Among 9 crystals that contain titanium, a crystal with a formation energy of −0.82 eV/atom, to within 0.10 eV/atom, was sought. Candidates were calculated one after another with r2SCAN+rVV10, using the unnamed plane-wave code.

Previously calculated values of the mean nearest-neighbour distance for the candidates were as follows.

```
candidate,structure,mean nearest-neighbour distance (Å)
TiZn2PbO6,R3,1.96
Ba2ZrTiO6,P4mm,2.14
Ti5Nb,P-62m,2.89
BaTiO3,cubic perovskite,2.16
TiAlCuRh,F-43m,2.61
SrTiAl2O6,P4/mmm,1.96
TiSi,Pnma,2.47
HfTiSi,P-62m,2.64
ZrTiO4,Pmma,1.98
```

In earlier results for crystals that contain titanium, crystals whose mean nearest-neighbour distance was larger mostly also had a higher formation energy. Candidates were chosen with this in mind. The first calculation, for Ba2ZrTiO6, yielded −3.58 eV/atom. Being too low, the result led to the choice of Ti5Nb, a crystal with a larger mean nearest-neighbour distance of 2.89 Å, which yielded 0.06 eV/atom. A linear estimate based on the last two results gave a mean nearest-neighbour distance of about 2.71 Å. The candidate HfTiSi, with 2.64 Å, was closest and resulted in −0.82 eV/atom. The value agreed with the target of −0.82 eV/atom, so this crystal was taken as the one sought.